Which of 13 crystals of space group Pm-3m has a linear thermal expansion coefficient at 300 K of 7.97 ×10⁻⁶/K within 1.00 ×10⁻⁶/K? To answer this, candidates were calculated one after another using PET-OMAD-S as implemented in UPET. The following table lists, for each candidate, the shear modulus established in earlier calculations.

| candidate | shear modulus (GPa) |
|---|---|
| Hf3NbC4 | 164.80 |
| KNa3Cl4 | 13.13 |
| ScTi3N4 | 180.52 |
| Sc3PbC | 78.74 |
| HfNb3C4 | 152.24 |
| YRh3B | 84.54 |
| LuRh3B | 73.19 |
| Ca4TeSe3 | 29.93 |
| Li3AgBr4 | 14.73 |
| Ba4SeS3 | 23.41 |
| Zr3TaC4 | 159.40 |
| ScZr3N4 | 155.15 |
| K8SeS3 | 10.05 |

Among crystals of space group Pm-3m, a higher shear modulus has in earlier results mostly gone with a smaller linear thermal expansion coefficient at 300 K. The selection of candidates was guided accordingly.

The first calculation, for Li3AgBr4, yields a linear thermal expansion coefficient at 300 K of 31.88 ×10⁻⁶/K.

This is too high, so a crystal with a higher shear modulus was chosen next: HfNb3C4, with a shear modulus of 152.24 GPa. It gives 6.52 ×10⁻⁶/K.

The value lies below the target. The next candidate, YRh3B, has a lower shear modulus of 84.54 GPa and yields 7.51 ×10⁻⁶/K.

Its value matches the target of 7.97 ×10⁻⁶/K within the tolerance, so this is the crystal being looked for.